## Change in volume per atom of SiGe (zinc blende) as a function of pressure

The aim is the pressure giving SiGe (zinc blende) a change in volume per atom of -3.4 %, within 0.2 %, found by revTPSS calculations in VASP 6.6.1. The runs are restricted to 1, 2, 3 and 4 GPa.

Initially, at 1 GPa, the value is -1.2 %.

With the first run at the end of the range already too high, the remaining candidates lie on one side. Of these, 2 GPa comes next and gives -2.3 %.

A linear estimate places the target at about 3.0 GPa. The run at the nearest setting, 3 GPa, yields -3.4 %.

This is within the tolerance of the target, and the search ends.